For ScInN2 (R-3m), the biaxial strain in the (0001) plane is sought at which its volume per atom comes to 12.658 Å³, within 0.040 Å³, by means of PBE calculations performed with Quantum ESPRESSO. Calculations are available only at -2.4, -1.2, 0, +1.2 and +2.4 %, so the answer can be given only in terms of these settings.

At 0 %, the initial run produces 12.220 Å³. It is established that stretching a crystal usually gives it more volume. As the value found up to this point is too low, the search continued at +1.2 %, where the calculation gave 12.438 Å³. A linear estimate from the two latest runs gives about +2.4 % for the target, and the nearest available setting, +2.4 %, produces 12.656 Å³. Since this agrees with the target of 12.658 Å³ within the tolerance, no further runs are needed.